## Finding the biaxial strain in the (001) plane that gives CdGe2SnO7 (C2) the band gap we want

We want the biaxial strain in the (001) plane at which the band gap of CdGe2SnO7 (C2) reaches 3.72 eV, within 0.01 eV, and we find it with HSE06@PBE calculations in GPAW 26.7.0. We don't relax the structures in these runs. That step uses r2SCAN, a different method, and happens first. The runs are limited to -2.4, -1.6, -0.8 and 0 %, and nothing in between.

Running first at -0.8 %, we get 3.66 eV. We need a higher value but can't tell the direction from one run, so we check -2.4 %. It gives 3.72 eV. We now hit 3.72 eV within the tolerance, which finishes the search after two runs.